This memo describes a search for the share of Hg replaced by Cd at which HgSe (zinc blende) has a volume per atom of 30.61 Å³, within 0.05 Å³. Each run is a calculation with PBE in VASP. The available settings are limited to 0, 25, 50, 75 and 100 %, and no runs are possible between or beyond them.

The first run, at 100 %, gives 29.81 Å³. The starting setting sat at the edge of what is available, and the value it produced is too low. That leaves only settings on one side. Running 50 % next gives 30.33 Å³. The straight line through the last two points crosses the target at about 23 %. Running at 25 %, the closest available setting, gives 30.58 Å³. That is within the accepted range of the target, so the search finishes here.